Target: a bulk modulus of 232.51 GPa, within 6.00 GPa, among 9 crystals that contain zirconium. Each candidate is calculated in turn with PET-OMAD-S in UPET. Each candidate's volume per atom, as obtained in earlier calculations, is given in the table.

| candidate | volume per atom (Å³) |
|---|---|
| ZrCu2Sb2 (P-3m1) | 20.194 |
| ZrHfNb2N4 (P-6m2) | 10.964 |
| Zr2Al3Tl3 (P-4m2) | 20.191 |
| Zr2Al3Ga3 (P-4m2) | 16.680 |
| Zr3Mo3Si2 (R32) | 16.554 |
| Zr4CN3 (Pm-3m) | 12.010 |
| ZrHfTi2N2 (Amm2) | 13.682 |
| ZrHfTi2Si4 (Pmmm) | 15.718 |
| Zr2Hf2CN3 (Cmmm) | 11.793 |

In crystals that contain zirconium, earlier results link a larger volume per atom mostly to a lower bulk modulus. This trend guides which candidate comes next. We start with ZrHfTi2N2, which gives 187.71 GPa. To raise the result, Zr2Hf2CN3 is chosen for its smaller volume per atom of 11.793 Å³. It gives 240.72 GPa. A straight line through the last two points meets the target at a volume per atom of about 12.086 Å³, so Zr4CN3 (12.010 Å³) is next. It gives 231.55 GPa. This crystal satisfies the target within tolerance and is the one sought.